Suppose we need the volume per atom of TiSnPb2O6 (P4/mmm) to be 13.01 Å³, to within 0.03 Å³. At which pressure does that happen? Calculations with PBE in SIESTA 5.4.2 can tell us. Before you choose, check which settings are available. The calculations exist only for 0, 3, 6 and 9 GPa.

The first calculation, at 0 GPa, gives 13.48 Å³. So far the value is too high. Since pressure lowers the volume per atom, the next setting should lie on the side this points to, so we try 3 GPa. It gives 13.23 Å³. Next, we draw a straight line through the last two points. It meets the target near 5.6 GPa, so we run at 6 GPa, the closest setting, and get 13.01 Å³. This result is close enough to the target of 13.01 Å³, and the search stops here after three runs.